Using PBEsol in VASP, we calculate the effective electron mass of 10 crystals that contain phosphorus one by one until a value of 0.054 mₑ, within 0.010 mₑ, turns up.

Earlier calculations give the following values of band gap for the candidates:

| candidate | band gap (eV) |
|---|---|
| Al2Ga4P3N3 (C222) | 0.92 |
| Al8SbAs4PN2 (Fmm2) | 0.45 |
| Al4Ga2Sb3As2P (Pm) | 0.30 |
| SrCaPI (Pmm2) | 0.67 |
| Al3Ga4P7 (R3m) | 1.38 |
| B12BiSb2As3P6 (Pm) | 0.38 |
| LiZnPSe4 (I-4) | 1.57 |
| B5SbAs2P2 (Imm2) | 0.31 |
| Ca3Li3SbAsP (P-6) | 0.95 |
| GaIn3P4 (Amm2) | 0.54 |

Earlier results for crystals that contain phosphorus show that those with a larger band gap mostly have a larger effective electron mass. We use this to guide the choice.

The first candidate is Ca3Li3SbAsP, with an effective electron mass of 0.294 mₑ.

The value is above the target. A smaller band gap is therefore sought, and GaIn3P4 (0.54 eV) is calculated next, giving 0.060 mₑ.

The value is within the tolerance, so the search ends with this crystal after two runs.